Finding among crystals that contain scandium a crystal with a target formation energy

The exercise asked which of 13 crystals that contain scandium had a formation energy of −3.1909 eV/atom, within 0.0900 eV/atom. The formation energy was calculated with PBEsol in GPAW, one candidate at a time.

From earlier calculations, the volume per atom was available for all candidates, as shown here.

```
candidate    structure  volume per atom (Å³)
La3Sc3Tl2C2      P-4m2                  22.6
YScO3               Cm                  13.2
Sc3AlInN5           Cm                  10.9
ScBiO3             R3m                  14.4
Sc2Si2O7         Fd-3m                   9.1
Sc2BeP2S         P-6m2                  20.6
Sc3BiSe2O4        Amm2                  15.5
ScHf4AlN2        P-6m2                  16.4
ScCd2CuS4        I-42m                  22.4
Sc2ZnSiO6        P-6m2                  10.9
CsRbScTlCl6      F-43m                  32.3
ScInO3             R3c                  12.1
ScRuGe           P-62m                  15.8
```

Earlier data on crystals that contain scandium showed a larger volume per atom mostly paired with a higher formation energy. The next candidate was chosen with this in mind.

We began with La3Sc3Tl2C2 and obtained −0.3937 eV/atom.

Since the last result was too high, a candidate with a smaller volume per atom was taken. For Sc2Si2O7 (9.1 Å³), −3.1982 eV/atom was obtained.

With the value inside the tolerance around the target of −3.1909 eV/atom, this crystal was the answer, found after two runs.